Which of 8 cobalt-doped crystals that contain selenium had a change in volume per atom of -3.39 %, to within 0.06 %, was determined by calculating one candidate at a time with r2SCAN in the unnamed plane-wave code.

The following table gives the distance to the site's neighbours of the candidates, as found in earlier calculations.

| candidate | crystal structure | defect | mean distance to neighbours (Å) |
|---|---|---|---|
| InCuSe2 | I-42d | Co-doped, cell of 40 atoms | 2.4135 |
| Cu3PSe4 | Pmn2_1 | Co-doped, cell of 32 atoms | 2.3747 |
| MgMnCr4Se8 | F-43m | Co-doped, cell of 28 atoms | 2.4466 |
| KFeSe2 | C2/c | Co-doped, cell of 32 atoms | 2.3396 |
| Bi2SeO2 | I4/mmm | Co-doped, cell of 25 atoms | 1.8381 |
| In5CuSe8 | F-43m | Co-doped, cell of 28 atoms | 2.4801 |
| CdAg2SnSeS3 | Cm | Co-doped, cell of 32 atoms | 2.3359 |
| Cu2ZnSnSe4 | I-4 | Co-doped, cell of 40 atoms | 2.3853 |

In earlier results for cobalt-doped crystals that contain selenium, those with a larger distance to the site's neighbours had mostly shown a smaller change in volume per atom. The candidates were selected on this basis.

The search started with Co-doped KFeSe2, for which the result was -0.55 %. The value lay above the target. Co-doped MgMnCr4Se8, with a larger distance to the site's neighbours of 2.4466 Å, was calculated next and gave -1.46 %. Since the value was above the target, the search moved to a larger distance to the site's neighbours with Co-doped In5CuSe8, at 2.4801 Å, which gave -3.41 %. This crystal met the tolerance, and the search stopped after three runs.